Here the question is which of 16 point defects in crystals that contain aluminium reaches a defect formation energy of 1.293 eV, within 0.100 eV. We answer it by calculating one candidate after another with MACE-MPA-0 in MACE. Previous calculations fix the maximum shift of a host atom of every candidate. The table below gathers these results.

```
candidate    crystal structure                                                defect  max. shift of a host atom (Å)
GaAlAs2                    R3m  As vacancy (next to 1 Al and 3 Ga), cell of 63 atoms                           0.43
TiAl6W                  P4/mmm                          Ti vacancy, cell of 31 atoms                           0.17
Al5GaAs6                  P3m1                      H interstitial, cell of 37 atoms                           0.23
Li5AlAgSn                  R3m                   Ag-on-Sn antisite, cell of 32 atoms                           0.07
AlGa3B2P6                   Pm      P-on-Ga antisite (site 2 of 3), cell of 24 atoms                           0.12
CrAl                    P4/nmm                          Cr vacancy, cell of 31 atoms                           0.09
GaAlP2                    P3m1   P vacancy (next to 3 Al and 1 Ga), cell of 35 atoms                           0.55
AlGaAg2S4                  I-4                          Ga vacancy, cell of 31 atoms                           0.25
AlGa5As2N4                P3m1                     Al interstitial, cell of 37 atoms                           1.74
Al2CS                      R3m            Al vacancy (3-fold site), cell of 27 atoms                           0.27
Al3GaSbAs2P                 Pm                    Ga-on-P antisite, cell of 32 atoms                           0.14
AlInCu2O4                 R-3m                          Cu vacancy, cell of 31 atoms                           0.08
YAlO3                     Pnma                    Al-on-Y antisite, cell of 40 atoms                           0.49
AlF3                 ReO3 type                           F vacancy, cell of 31 atoms                           0.08
Al2PN                      R3m      P-on-Al antisite (3-fold site), cell of 28 atoms                           0.62
Al5GaAs4P2                  Cm                     As interstitial, cell of 37 atoms                           1.06
```

For point defects in crystals that contain aluminium, earlier results link a larger maximum shift of a host atom to a higher defect formation energy in most cases, and the search relies on this link.

A calculation for the Ti vacancy in TiAl6W, the first candidate, yields 2.718 eV. Since the value is too high, the search moves to the Ag-on-Sn antisite in Li5AlAgSn, whose maximum shift of a host atom is smaller at 0.07 Å. Its result is 0.679 eV. The result falls short of the target. We turn to a crystal with a larger maximum shift of a host atom, the Ga-on-P antisite in Al3GaSbAs2P with 0.14 Å, and obtain 1.890 eV. The value lies above the target, and the Cu vacancy in AlInCu2O4, with a smaller maximum shift of a host atom of 0.08 Å, comes next. The calculation yields 0.843 eV. That is too low, so the next candidate has a larger maximum shift of a host atom: the P-on-Ga antisite in AlGa3B2P6, at 0.12 Å. It gives 1.275 eV. This crystal fits the target of 1.293 eV, and the search concludes after five runs in total.